At which share of Mg replaced by Zn does the lattice parameter c of Mg2SiGeO6 (Cc) reach 5.231 Å, within 0.008 Å? We answer this with MACE-MPA-0+D3(BJ) calculations in MACE 0.3.16. Runs can be performed at 0, 25, 50 and 75 %, but not at any intermediate setting.

The first calculation, at 25 %, yields 5.099 Å.
The value is below the target. A second run at 50 % is needed to find the direction, and gives 5.234 Å.
The result falls within the tolerance, and no further runs are needed.